A survey of crystals of space group Cmmm in pursuit of a target bulk modulus

Which of 12 crystals of space group Cmmm has a bulk modulus of 292.88 GPa, within 6.00 GPa? The bulk modulus is calculated with SevenNet-l3i5 in SevenNet, one candidate at a time. Each candidate's mean nearest-neighbour distance is known from earlier work of this kind and is shown in the following table.

| candidate | mean nearest-neighbour distance (Å) |
|---|---|
| NbPO4 | 1.78 |
| CrGeO4 | 1.90 |
| ZrNb3O8 | 2.19 |
| MnAl4Co2Ni | 2.48 |
| TaRuO4 | 2.01 |
| ScNbO4 | 2.02 |
| TiMnGa2 | 2.68 |
| NbRuO4 | 2.03 |
| VRuO4 | 1.95 |
| ZnCd3F8 | 2.15 |
| MnAl4NiRh2 | 2.56 |
| AlRe2B2 | 2.14 |

Previous results for crystals of space group Cmmm reveal that the mean nearest-neighbour distance and the bulk modulus tend to move in opposite directions, those with a larger mean nearest-neighbour distance mostly having a lower bulk modulus. This helps to narrow the search.

For CrGeO4, the first crystal examined, the result is 220.16 GPa. The last result lies below the target, which points to a crystal with a smaller mean nearest-neighbour distance. NbPO4, at 1.78 Å, produces 290.36 GPa. That matches the target of 292.88 GPa, so this crystal is the one being looked for.